# Search over biaxial strain in the (001) plane for a target minimum direct gap of GaAlN2 (Pmn2_1)

I wanted to find the biaxial strain in the (001) plane at which GaAlN2 (Pmn2_1) had a minimum direct gap of 2.59 eV, to within 0.01 eV, and ran PBE calculations in Quantum ESPRESSO to find it. The calculations could only be run at -0.8, 0, +0.8 and +1.6 %.

At 0 %, the first result was 2.75 eV. Too high, and one point was not enough to know the direction. A second run at -0.8 % gave 2.80 eV. Wrong direction. The next run, at +1.6 % on the other side, gave 2.60 eV. The result was within the tolerance, which ended the search after three runs.